At which biaxial strain in the (0001) plane does the mean nearest-neighbour distance of Cd3HgSe2S2 (P3m1) come to 2.6037 Å, within 0.0010 Å? This is determined here with SevenNet-l3i5+D3(BJ) calculations carried out in SevenNet 0.13.0. Only the settings 0, +1, +2 and +3 % are available for the runs.

The search begins at +3 %, where the result is 2.6119 Å. So far the value is too high. Since stretching a crystal usually moves its atoms apart, the next setting should lie on the side that corrects this, and +1 % was chosen. It gave 2.5957 Å. A straight line through the last two results reaches the target at about +2.0 %. The nearest available setting is +2 %, which gives 2.6042 Å. This is close enough to the target to end the search, which took three runs in total.